For Ge (P4_32_12), the electron affinity depends on the thickness of a hydrogen-capped film with (001) faces. The aim is an electron affinity of 3.814 eV, within 0.030 eV. We calculate it with PBE in VASP. Only the settings 3.6, 5.4, 7.2 and 9 Å can be computed. Values between them are not available.

We begin at 7.2 Å. The result is 3.751 eV.

The value is below the target. The direction to move is not yet known, so we try 9 Å. The result is 3.831 eV.

This is within the tolerance. No further run is needed.